For ScN (rock salt), the thickness of a film with (110) faces that gives a mean nearest-neighbour distance of 2.1306 Å within 0.0040 Å is determined with PET-OMAD-S, using UPET 0.3.1. Runs are possible only at the following settings: 6.4, 9.6, 12.8 and 16 Å.

A first run is made at 16 Å and gives 2.1501 Å.

The first run was made at one end of the available settings, and its value was too high. Only settings on one side remain, so 12.8 Å was run next. It gave 2.1317 Å.

The result is close enough to 2.1306 Å, so the search is ended. In total, two runs were made.